Finding the pressure that gives SnSb (P6/mmm) a chosen lattice parameter a

Using VASP 6.6.1 with r2SCAN, we search for the pressure at which SnSb (P6/mmm) reaches a lattice parameter a of 3.231 Å, within 0.005 Å. Calculations are available only at the following settings: 0, 1.5, 3 and 6 GPa.

We start at 0 GPa and obtain 3.248 Å. The value so far is too high. Since pressure usually shortens the lattice parameters, the next setting should lie on the side this indicates, so we try 3 GPa. It gives 3.199 Å. From a straight line through the two most recent results, the target lies at about 1.0 GPa. So the next run is at 1.5 GPa, the nearest available setting. It gives 3.222 Å. The target of 3.231 Å lies between the results for 0 GPa and 1.5 GPa, which are neighbouring settings, but neither result is within the tolerance. The closer of the two is 1.5 GPa, at 3.222 Å. A straight line between the two results reaches the target at about 1.0 GPa.